A search among crystals of two elements for a prescribed longitudinal speed of sound

Which of 11 crystals of two elements has a longitudinal speed of sound of 5.4 km/s, within 0.2 km/s? The candidates are calculated one by one with PBEsol in GPAW 26.7.0. Values of the mean nearest-neighbour distance, known from earlier calculations, are tabulated below for all candidates.

| candidate | structure | mean nearest-neighbour distance (Å) |
|---|---|---|
| HgTe | zinc blende | 2.8191 |
| Co3Mo | Cu3Au type | 2.5086 |
| ZnPt | P4/mmm | 2.6525 |
| SiO2 | C2/m | 1.7825 |
| AgRh3 | P4/mmm | 2.6612 |
| VN | rock salt | 2.0441 |
| SnO2 | I4_1/amd | 2.0592 |
| InP | zinc blende | 2.5417 |
| TaC | zinc blende | 2.0755 |
| ScPt3 | Cu3Au type | 2.7956 |
| Fe3Ge2 | P-6m2 | 2.3524 |

Earlier results for crystals of two elements show that those with a larger mean nearest-neighbour distance mostly have a lower longitudinal speed of sound. This guides the choice of candidates.

The first candidate is Co3Mo, whose longitudinal speed of sound comes out as 7.0 km/s.

As the value exceeds the target, the next candidate is chosen with a larger mean nearest-neighbour distance. This is ScPt3 (2.7956 Å), which yields 4.7 km/s.

A straight line through the last two results puts the target at a mean nearest-neighbour distance of about 2.7083 Å. Of the remaining candidates, AgRh3 comes nearest (2.6612 Å), and it gives 5.5 km/s.

The result matches the target of 5.4 km/s, so this is the crystal that was looked for.